### Transverse speed of sound as a selection criterion for crystals that contain selenium

This entry seeks a crystal with a transverse speed of sound of 2.285 km/s, within 0.050 km/s, among 14 crystals that contain selenium. Each candidate is calculated in turn with PET-OMAD-S, using UPET.

Each candidate's mean atomic mass, known beforehand, is given in the table below.

| candidate | mean atomic mass (u) |
|---|---|
| CdAg2SiSe4 (I-42m) | 84 |
| TaVSe5 (P-1) | 90 |
| Y4MgZnSe8 (F-43m) | 77 |
| In2Se3 (R-3c) | 93 |
| NiAsSe (P2_13) | 71 |
| Cd6Te3Se2S (Pm) | 104 |
| Zn2SeO (P-4m2) | 56 |
| MgBe3Se4 (P-43m) | 46 |
| P2Se (I4_1/amd) | 47 |
| Na3AsSe4 (I-43m) | 57 |
| MgZn2Se3 (P3m1) | 65 |
| Sc2AlGaSe6 (R3) | 66 |
| Zn3PbTeSe2S (Pm) | 90 |
| Zn2BeSeS2 (P3m1) | 47 |

Among crystals that contain selenium, a higher mean atomic mass has mostly gone with a lower transverse speed of sound in earlier results, and the choice is guided by this.

1. For Zn3PbTeSe2S, the first candidate, the transverse speed of sound comes out at 1.759 km/s.
2. The value lies below the target, so Y4MgZnSe8, whose mean atomic mass of 77 u is lower, is calculated next, giving 2.004 km/s.
3. A linear estimate from the last two results places the target near a mean atomic mass of 62 u. The closest remaining candidate is MgZn2Se3, at 65 u, which yields 2.171 km/s.
4. Drawing a straight line through the two latest results gives a mean atomic mass of roughly 57 u. Na3AsSe4, with 57 u, is nearest among those remaining and returns 1.248 km/s.
5. The value for Na3AsSe4 departs from the target rather than approaching it, so the mean atomic mass is only a partial guide. With the result below the target, MgBe3Se4 follows, having a mean atomic mass of 46 u, which is lower. Its result is 2.951 km/s.
6. The value lies above the target, so Zn2SeO, whose mean atomic mass of 56 u is higher, is calculated next, giving 2.260 km/s.

This crystal meets the target within the tolerance and is the one sought, found after six runs.